This entry searches 13 sheets that contain tin for an effective electron mass of 0.50 mₑ, within 0.03 mₑ. Each candidate is calculated in turn with r2SCAN+rVV10 in VASP.

Earlier calculations give the band gap of each candidate. They are listed below.

```
candidate            form  band gap (eV)
PtSnSe2S2        3 layers          1.183
SnSeS        single layer          1.297
MgSnP2S6         2 layers          1.976
PtSn2Se3S3   single layer          1.245
Ge5Sn3Se4S4  single layer          1.030
HfSnO3           2 layers          2.718
PtSnSe4      single layer          1.017
SnPb3O4          2 layers          1.712
SnSe             3 layers          1.052
SnSe2            4 layers          0.977
GeSnS3       single layer          2.228
SnPbTe2      single layer          1.107
SnBiSbTe4    single layer          0.859
```

The choice is guided by earlier results for sheets that contain tin. In these, a larger band gap mostly comes with a larger effective electron mass.

SnSe is calculated first. It gives 0.18 mₑ.

The result is below the target. The next candidate should have a larger band gap. SnPb3O4, at 1.712 eV, gives 0.49 mₑ.

This crystal is the match. The search took two runs.